## Finding the strain along [100] under uniaxial stress at which SiO2 (rutile) reaches a target static permittivity

The static permittivity of SiO2 (rutile) depends on the strain along [100] under uniaxial stress. Using PBEsol in Quantum ESPRESSO 7.5, we search for the setting that brings it to 11.66, within 0.06. Calculations can be carried out only at the following settings: -3, -1.5, 0, +1.5 and +3 %.

The run at 0 % serves as a starting point and gives 10.91. This is too low. Since a single run does not show in which direction to proceed, a second run is made at −1.5 %. It gives 10.68. The last step went in the wrong direction, so the next run is made on the other side, at +3 %. It gives 11.65. This agrees with the target of 11.66 within the tolerance, which concludes the search after three runs.